## Finding the biaxial strain in the (0001) plane at which Hf4Al2CN (P-3m1) reached the density we wanted

We used UPET 0.3.1 with PET-MAD-S 1.6 to work out which biaxial strain in the (0001) plane gave Hf4Al2CN (P-3m1) a density of 10.071 g/cm³, allowing 0.010 g/cm³ either way. Only the settings 0, +0.5, +1 and +1.5 % are admissible for the calculations.

The first run, at 0 %, gave 10.296 g/cm³. Since stretching a crystal usually lowers its density, and our value was too high, we went to +1 % next. It came out at 10.142 g/cm³. A straight line through the last two runs reached the target at about +1.46 %. The nearest setting available was +1.5 %, and it gave 10.066 g/cm³. That was within the tolerance, so we stopped there.